For Si3Ge3N8 (Pm), the aim is to find the biaxial strain in the (001) plane at which the volume per atom becomes 11.706 Å³, within 0.010 Å³. This was done with MACE-MPA-0+D3(BJ), using MACE. Keep in mind that we can run it at 0, +0.75, +1.5 and +2.25 %, and at no other setting.

Starting at 0 %, the result was 11.404 Å³. The value so far is too low. Since stretching a crystal usually gives it more volume, the next setting belongs on the side that corrects this, so I tried +1.5 %, which gives 11.605 Å³. A linear estimate from the last two runs gives about +2.25 %. The next run was therefore at +2.25 %, the nearest available setting, with a result of 11.701 Å³. That meets the target within the tolerance, so there was no need to go further. In all, the search used three runs.